### Search among crystals of space group R-3m for a wanted density

Here the question is which of 9 crystals of space group R-3m reaches a density of 11.4 g/cm³ within 0.2 g/cm³, answered by calculating one candidate at a time with SCAN in VASP. Each candidate's mean atomic mass, known before the search, is shown below.

| candidate | mean atomic mass (u) |
|---|---|
| Ag | 107.87 |
| As | 74.92 |
| SiSn | 73.40 |
| Sb | 121.76 |
| MgZrN2 | 35.89 |
| Zr5C2N3 | 52.22 |
| TaPd | 143.69 |
| Al2Ni5Pt | 67.81 |
| BiSb3 | 143.56 |

For crystals of space group R-3m, earlier results indicate that the density is mostly higher where the mean atomic mass is higher. This relation was used to choose candidates. The first candidate is MgZrN2, with a calculated density of 5.2 g/cm³. Since the value is below the target, the next choice is BiSb3, whose mean atomic mass is higher at 143.56 u. The result is 7.5 g/cm³. Below target. Next is TaPd, chosen for its higher mean atomic mass (143.69 u), with the result 14.9 g/cm³. No crystal meeting the criterion was found. Taken together, the computed results and the search rule place the required mean atomic mass between 143.56 u and 143.69 u, and none of the candidates not yet computed lies in this window. The nearest value obtained was 14.9 g/cm³, for TaPd.